The aim is to find, among 9 crystals of space group R-3m that contain chlorine, a crystal whose formation energy is −1.08 eV/atom to within 0.03 eV/atom. Candidates are calculated one after another using PBEsol in SIESTA.

Values of the mean nearest-neighbour distance, known from earlier calculations, are listed for all candidates below.

| candidate | mean nearest-neighbour distance (Å) |
|---|---|
| RbICl2 | 2.7993 |
| Ag2HCl | 2.3360 |
| Zr2HfWCl12 | 2.4021 |
| Ba2PCl | 3.1996 |
| KICl2 | 2.7736 |
| Ca2PCl | 2.8530 |
| Li4BrCl3 | 2.5789 |
| Na2HCl | 2.5949 |
| Li2HCl | 2.3021 |

Earlier results for crystals of space group R-3m that contain chlorine show that those with a larger mean nearest-neighbour distance mostly have a lower formation energy. This relation guides the choice of the next candidate.

The first result, for KICl2, is −1.32 eV/atom.

Since the value falls short of the target, the next candidate has a smaller mean nearest-neighbour distance. This is Na2HCl (2.5949 Å), which yields −1.09 eV/atom.

This crystal therefore meets the requirement, and the search concludes after two runs.